This part of the report searches 11 crystals that contain tin for one with a formation energy of −1.05 eV/atom, within 0.03 eV/atom, and the formation energy of each candidate is calculated in turn with PBE+D3(BJ) in the unnamed plane-wave code.

Earlier calculations provide the volume per atom of all the candidates, and these values are collected in the following table.

| candidate | structure | volume per atom (Å³) |
|---|---|---|
| Sn4Se3S5 | P3m1 | 22.413 |
| TiSn2Se3S3 | P3m1 | 22.680 |
| CdSnO3 | R-3 | 13.236 |
| NbSn2Se2S4 | P3m1 | 22.017 |
| TaSnSe2S2 | P3m1 | 21.521 |
| Sn2TeSe2S | P3m1 | 25.865 |
| W3SnS8 | Imm2 | 18.732 |
| Sn4Se3S5 | Cm | 23.739 |
| W4Mo3SnS16 | P-6m2 | 17.972 |
| TaMo2SnSe3S5 | P3m1 | 19.718 |
| GeSnSe3S | Cm | 23.079 |

Since earlier results for crystals that contain tin show that a larger volume per atom generally comes with a higher formation energy, this was used as a guide in the search.

The first candidate is Sn2TeSe2S, whose formation energy comes out as −0.18 eV/atom. The result is too high, which points to a smaller volume per atom. The next candidate is therefore W4Mo3SnS16, with a volume per atom of 17.972 Å³, and it gives −0.77 eV/atom. A linear estimate from the last two results places the target near a volume per atom of 14.226 Å³. Among the candidates left, CdSnO3 is closest at 13.236 Å³, and its result is −1.49 eV/atom. Because none of the untried candidates has a volume per atom between 13.236 Å³ and 17.972 Å³, which is where the results and the search rule place the wanted crystal, we stopped after three runs. The closest value belonged to W4Mo3SnS16, namely −0.77 eV/atom.